The task: find the pressure at which KF (rock salt) has a density of 3.091 g/cm³, give or take 0.030 g/cm³. Calculations with PET-MAD-S 1.6, run in UPET, will answer it. In this tutorial, the only settings we can run are 0, 2.5, 5, 7.5 and 10 GPa.

As a first run, we take 0 GPa. This gives 2.562 g/cm³. So far the value is too low. Since pressure raises the density, the next setting should lie on the side this points to, so we try 5 GPa. It gives 2.857 g/cm³. A straight line through the last two runs reaches the target at about 9.0 GPa. The nearest available setting is 10 GPa, which gives 3.073 g/cm³. Here the result matches the target of 3.091 g/cm³ within the tolerance, and the search ends.

All of the runs discussed so far are collected in the following table, from first to last.

```
pressure (GPa)  density (g/cm³)
0                         2.562
5                         2.857
10                        3.073
```